## Finding the isotropic strain that gives HfO2 (fluorite) the wanted band gap

For HfO2 (fluorite), I'm looking for the isotropic strain that gives a band gap of 4.11 eV ± 0.04 eV, using r2SCAN in the unnamed plane-wave code. For this check, the available settings are -3.94, -1.98, -1.37, -0.69, 0, +2.45 and +5.35 %, so the answer has to come from one of those.

Starting at -1.37 % gives 4.41 eV. That's too high, and one run doesn't show which way to go, so the next is at -1.98 %. It gives 4.46 eV.

Drawing a straight line through the last two results puts the target near +2.29 %. I ran the nearest setting, +2.45 %, and got 4.10 eV. That meets the target of 4.11 eV within the tolerance. The search is finished.

Here are all the runs described above, in the order they were made.

| strain (%) | band gap (eV) |
|---|---|
| -1.37 | 4.41 |
| -1.98 | 4.46 |
| 2.45 | 4.10 |